Calculations with PBEsol in VASP were used to find the pressure that brings the Debye temperature of Au (fcc) to 146.3 K within 0.8 K. Calculations are available only at 0, 1.5, 3, 4.5 and 6 GPa.

The search starts at 4.5 GPa, with a result of 158.9 K.
As the value is above the target and its dependence on the setting is not yet known, a further run was made at 6 GPa, yielding 162.6 K.
A straight line through the last two runs reaches the target at about -0.6 GPa. The nearest available setting is 0 GPa, which gives 146.7 K.
The result agrees with the target of 146.3 K within the tolerance, so no further runs were made.

All runs are summarized in the table below, in the sequence in which they were carried out.

```
pressure (GPa)  elastic Debye temperature (K)
4.5                                     158.9
6                                       162.6
0                                       146.7
```